The question is which share of Ti replaced by Zr brings the density of TiN (rock salt) to 6.4 g/cm³, within 0.1 g/cm³. Each run uses PBEsol in VASP. The search is limited to runs at 0, 25, 50, 75 and 100 %.

Run one: 25 %, with 6.0 g/cm³. This is below the target. To find the direction, a second run follows at 0 %, giving 5.5 g/cm³.

A straight line through the last two runs reaches the target at about 45 %. The nearest available setting, 50 %, gives 6.5 g/cm³. That meets the target of 6.4 g/cm³ within tolerance. The search stops here, after three runs.